This memo records a search for the strain along [110] under uniaxial stress at which Ba2TaFeO6 (P4/mmm) has a volume per atom of 13.261 Å³, within 0.010 Å³, using r2SCAN in VASP. The accessible settings are limited to -4.5, -3, -1.5 and 0 %.

Starting at 0 %, the calculation gives 13.480 Å³. Stretching a crystal usually gives it more volume. With the value too high, this points to -1.5 % as the next setting. Result: 13.401 Å³. By a linear estimate, the target lies at about -4.2 %. Running at the nearest available setting, -4.5 %, gives 13.262 Å³. The result meets the target of 13.261 Å³ within tolerance. The search ends after three runs.